## The mean nearest-neighbour distance of crystals that contain indium and the search for a set value

Which of 9 crystals that contain indium has a mean nearest-neighbour distance of 2.672 Å, within 0.040 Å? We calculate the mean nearest-neighbour distance with r2SCAN in VASP, one candidate at a time. Each candidate has a known mean atomic mass, as follows:

```
candidate           mean atomic mass (u)
Sc2InN3 (I-4m2)                     41.1
ZnIn2SnSb4 (I-42m)                 112.6
GaInO3 (R3c)                        46.5
AlIn4Sb4As (R-3m)                  104.8
AlGa4InSb6 (P3m1)                   95.9
AlGaIn2N4 (I-42m)                   47.8
Al3InAsP3 (Cm)                      45.5
AlIn3As2N2 (C2)                     68.7
In2AuSb3 (P-3m1)                   132.0
```

For crystals that contain indium, a higher mean atomic mass mostly means a larger mean nearest-neighbour distance. We use this to choose the next candidate.

We start with ZnIn2SnSb4. The result is 2.726 Å. Above the target. Next candidate: AlIn4Sb4As, with a lower mean atomic mass of 104.8 u. Result: 2.919 Å. This is further from the target, not closer. So mean atomic mass does not explain everything. The search continues after AlIn4Sb4As. Since the result is too high, we choose a crystal with a lower mean atomic mass. This is AlGa4InSb6, at 95.9 u. Its result is 2.678 Å. So the search ends with this crystal, close enough to 2.672 Å.